For Sb6Te8S (single layer), the biaxial strain in its plane is varied until the band gap comes to 0.44 eV within 0.01 eV. Method: TPSS, program: VASP. Geometries: relaxed earlier with PBEsol. Runs are possible only at the following settings: 0, +0.8, +1.6 and +2.4 %.

The first run is made at 0 %. Result: 0.61 eV. +1.6 % was chosen next, because the first run, made at one end of the range, had given a value that was too high and left settings on only one side. It gave 0.49 eV. By a straight line through the two latest results, the target lies at about +2.27 %. The run at +2.4 %, nearest to it, gives 0.44 eV. This meets the target of 0.44 eV within the tolerance. No further runs were made.